Search over 13 crystals of space group C2. Target effective hole mass: 1.02 mₑ within 0.07 mₑ. Each candidate is a separate r2SCAN calculation in VASP.

Table of band gaps, one per candidate, from earlier calculations:

```
candidate,band gap (eV)
Zn2Cu4SiGeS8,1.26
AlGaCu2Te2Se2,0.86
Mg2Cd3Sn3O8,1.05
Cd2Sn2AsP3,0.56
Ga5As2P3,1.74
Lu3Y3Ta2O14,3.91
B5As2P3,1.39
Al3Ga3In2As8,0.93
Al5As2P3,1.83
LuYTa2O8,4.58
Sn4Se7S,1.75
Al2Ga3In4BSb10,0.35
Mg6TeS5,3.14
```

Known trend for crystals of space group C2: band gap and effective hole mass mostly rise together. The choice of candidates follows this.

LuYTa2O8 is calculated first. It gives 1.85 mₑ.

The result is above the target. Mg6TeS5 has a smaller band gap (3.14 eV) and is tried next. It gives 1.04 mₑ.

The target was 1.02 mₑ. This crystal meets it. No further candidates are needed.